**Search among crystals that contain indium for a chosen effective hole mass**

Which of 10 crystals that contain indium has an effective hole mass of 0.320 mₑ, within 0.009 mₑ? The effective hole mass is calculated for one candidate at a time with revTPSS in VASP. The geometries used here come from an earlier relaxation with PBEsol.

The band gaps of the candidates come from earlier calculations. They are as follows.

```
candidate   structure  band gap (eV)
Al2InAsP2        P3m1          0.735
Sc3InN4          C2/m          0.702
Al3In2AsP4        R3m          1.352
In4SbP3         I-42m          0.354
AlInTeC           R3m          0.460
AlIn2As3         Imm2          0.552
AlIn2Sb3         Imm2          0.470
Ga3InN4          Amm2          0.668
InAlN2          P-4m2          1.045
Ga2InAsP2        Imm2          0.899
```

The choice is guided by earlier results for crystals that contain indium. In these, a larger band gap mostly comes with a larger effective hole mass. The search starts with AlIn2Sb3. The result is 0.082 mₑ. Too low. InAlN2 is chosen next for its larger band gap of 1.045 eV. The result is 0.319 mₑ. That is close enough to 0.320 mₑ. This crystal is the one looked for.